Finding the pressure at which ScAl2GaN4 (P-42m) reaches a target electronic permittivity

To locate the pressure at which ScAl2GaN4 (P-42m) attains an electronic permittivity of 5.596 within 0.006, we performed PBEsol calculations in VASP at several settings. Only the settings 0, 5, 10 and 15 GPa are admissible in the runs, which means that the search proceeds over these values alone.

The first run, at 5 GPa, gives 5.658.

Because the value is too high and the direction of the change is not yet known, a second calculation is carried out at 0 GPa, giving 5.705.

A straight line through the last two runs reaches the target at about 11.6 GPa. The nearest available setting is 10 GPa, and there the calculation gives 5.621.

From a straight line through the last two points, the target should lie at about 13.0 GPa. The closest setting that can be used is 15 GPa, which yields 5.592.

The target of 5.596 is thus met within the tolerance, which concludes the search.